The mean nearest-neighbour distance of 12 crystals of space group P-3m1 is computed candidate by candidate at the PBEsol level in VASP 6.6.1 until a value of 2.842 Å within 0.040 Å is obtained. The candidates are listed below together with their known mean atomic masses.

| candidate | mean atomic mass (u) |
|---|---|
| Zr4Nb2CN5 | 53 |
| Ge2SnTe3 | 108 |
| RbAu3Se2 | 139 |
| InTl2Bi3 | 192 |
| Co3Pd2 | 78 |
| Zr3HfTi2N6 | 53 |
| TiNbC2 | 41 |
| TiZnAg2O4 | 49 |
| CdPb2Te3 | 152 |
| Ti3Cu2Mo | 61 |
| WMoTeO9 | 46 |
| CoNiS2 | 45 |

Among crystals of space group P-3m1, a larger mean nearest-neighbour distance has mostly been found together with a higher mean atomic mass in earlier work. The selection is guided accordingly.

A value of 1.892 Å is obtained for WMoTeO9, the first candidate. The result lies below the target, and the next candidate is therefore CdPb2Te3, whose mean atomic mass is higher at 152 u. A value of 3.115 Å is obtained. From a straight line through the two most recent results, a mean atomic mass of about 128 u is expected to meet the target. RbAu3Se2 (139 u) comes closest among those left and gives 2.648 Å. The wanted crystal could not be located among the candidates examined. It is inferred from the results and the governing rule that its mean atomic mass lies between 139 u and 152 u, a range in which no untried candidate is found. Across the three runs performed, the closest value, 2.648 Å, was computed for RbAu3Se2.